Adjusting the transverse strain of Al2Ga2As3P (Cm) by strain along [100] under uniaxial stress

The strain along [100] under uniaxial stress is varied until the transverse strain of Al2Ga2As3P (Cm) equals 0.250 % to within 0.050 %. Each run is a calculation with MACE-MPA-0 in MACE. Calculations are available only at the following settings: -2, -1, +1 and +2 %.

Starting at +1 %, the value obtained is -0.233 %. At this stage the result is too low. It is known that a crystal that is stretched in one direction usually shrinks across it. The search therefore moves to -2 %, where the calculated value is 0.497 %. From the last two points, a linear estimate puts the target at roughly -1.0 %. Using -1 %, the nearest available setting, the calculation gives 0.246 %. The deviation from 0.250 % is within the tolerance. The search is therefore complete after three runs.